## A search among films with (100) faces for a chosen ionisation energy

Which of 13 films with (100) faces has an ionisation energy of 7.066 eV, within 0.070 eV? The ionisation energy is calculated for one candidate at a time, with r2SCAN in VASP 6.6.1. We start from earlier calculations. They give the following band gap for the candidates.

```
candidate        crystal structure    film  band gap (eV)
Mg4HgTe5(100)                  I-4  10.2 Å            2.0
GaTlTe2(100)                I4/mcm   4.2 Å            1.1
TaNO(100)                   P2_1/c  14.7 Å            2.0
Cd6TeS5(100)                    C2  12.6 Å            1.7
ZnSiN2(100)                 Pna2_1  13.1 Å            2.5
Ga6Sb2AsP3(100)                 C2   6.1 Å            0.7
CsAuBr3(100)                I4/mmm  15.3 Å            1.2
WO3(100)                    P4/ncc   5.2 Å            3.2
Ga2In3P5(100)                I-4m2   8.0 Å            1.5
NaNiO2(100)                   C2/m  10.1 Å            0.2
Al2O3(100)                    C2/m  22.9 Å            5.2
MgCdHg3S5(100)                Imm2   4.1 Å            1.9
Sc2GeTe4(100)                I-4m2   8.7 Å            0.7
```

Earlier results for films with (100) faces show a trend. Those with a larger band gap mostly have a higher ionisation energy. This guides the choice.

The search begins with CsAuBr3(100). It gives 6.411 eV. The value is below the target. Next is TaNO(100), with a larger band gap of 2.0 eV. It gives 7.064 eV. It meets the tolerance. This crystal is the answer, found after two runs.